### Tuning the minimum direct gap of HfTiO4 (R-3m) by pressure

For HfTiO4 (R-3m), the minimum direct gap should reach 1.98 eV, give or take 0.01 eV. The setting varied is the pressure, and each run uses PBEsol in GPAW. Runs are available only at the following settings: 0, 5, 10, 15 and 20 GPa.

At 0 GPa, the starting point, the result is 1.83 eV. Since the first value, taken at one end of the available settings, was too low, the remaining candidates all lie on a single side. Next comes 10 GPa, and it gives 1.91 eV. From a straight line through the two latest results, the target should be reached at roughly 18.8 GPa. At 20 GPa, the nearest setting available, the result is 1.98 eV. This is close enough to 1.98 eV, so no further runs are needed.